### Solving for the biaxial strain in the (0001) plane at which AlGa4As4P (R3m) reaches a target minimum direct gap

The question is at which biaxial strain in the (0001) plane the minimum direct gap of AlGa4As4P (R3m) reaches 0.83 eV. A tolerance of 0.01 eV is allowed. Calculations with PBEsol in VASP 6.6.1 answer it. Only the following settings can be computed: -2, -1, 0, +1 and +2 %.

First run: at -1 %, the value is 0.87 eV. The value is too high. With one run, the direction is unclear. We add a run at 0 %, with result 0.80 eV. The search ends without a match. Neighbouring settings -1 % and 0 % bracket the target 0.83 eV. Both results lie outside the tolerance. Setting 0 % comes closest, with 0.80 eV. Interpolating between the two gives about -0.4 %.